I want to find the biaxial strain in the (11-20) plane at which SiC (P6_3mc) has a mean nearest-neighbour distance of 1.895 Å, within 0.002 Å. For this, I run PBEsol calculations in VASP 6.6.1. The protocol allows runs at -1.2, 0, +1.2 and +2.4 % and at no other settings.

The first run, at 0 %, gives 1.886 Å. So far the value is too low. It is known that stretching a crystal usually moves its atoms apart. I therefore choose +2.4 % as the next setting and obtain 1.901 Å. Drawing a straight line through the last two runs puts the target at roughly +1.4 %. I take +1.2 %, the nearest available, and get 1.894 Å. This is within the tolerance, so I stop here.